Calculations with r2SCAN in GPAW 26.7.0 are made for one candidate at a time, to find which of 16 films with (100) faces has an ionisation energy of 5.67 eV within 0.07 eV.

The table below lists the band gap of the candidates as known from earlier calculations.

| candidate | crystal structure | film | band gap (eV) |
|---|---|---|---|
| In3SbAsP(100) | Imm2 | 10.9 Å | 0.778 |
| BPS4(100) | I-4 | 13.2 Å | 2.403 |
| SnPbTeSe(100) | P4/nmm | 4.4 Å | 1.317 |
| AlInP2(100) | P-4m2 | 14.0 Å | 1.289 |
| AlInTl2Se4(100) | I-42m | 4.0 Å | 1.363 |
| Pb2SeS(100) | P4/nmm | 8.5 Å | 1.410 |
| ZrHfO4(100) | Cmmm | 6.8 Å | 4.583 |
| Al2BAsP2(100) | Imm2 | 9.2 Å | 1.181 |
| Sr2HfSnO6(100) | I4/m | 5.7 Å | 3.552 |
| CdPb2S3(100) | Immm | 4.0 Å | 2.218 |
| Hg3Te2Se(100) | I-4m2 | 6.8 Å | 0.861 |
| In3As2P(100) | Imm2 | 6.4 Å | 0.786 |
| Si2Sn(100) | I-4m2 | 8.2 Å, H-capped | 1.002 |
| Pb5SeS4(100) | C2/m | 6.2 Å | 0.905 |
| K5Br2Cl3(100) | C2/m | 13.3 Å | 4.460 |
| CsCSN(100) | Pnma | 15.9 Å | 4.834 |

It is known from earlier results for films with (100) faces that the ionisation energy is mostly higher when the band gap is larger. The search is directed accordingly.

Pb2SeS(100) is calculated first and yields 4.71 eV.

Too low a value is obtained, so the search moves to a larger band gap. For Sr2HfSnO6(100), with 3.552 eV, the result is 5.63 eV.

With this result, the search is concluded. This crystal meets the target.